Using SIESTA with PBEsol, I searched for the pressure at which the change in volume per atom of InAg3 (Cu3Au type) comes to -10.0 %, within 0.4 %. Calculations were possible at 5, 10, 15 and 20 GPa, and at no other settings.

Starting at 5 GPa gives -4.3 %. First run: an extreme setting, and the value is too high. There is nothing further out in that direction, so the search moves the other way. 10 GPa gives -7.5 %. Drawing a straight line through the last two results puts the target near 13.9 GPa. I ran the nearest setting, 15 GPa, and got -10.2 %. Good enough. The search ends here, after three runs in total.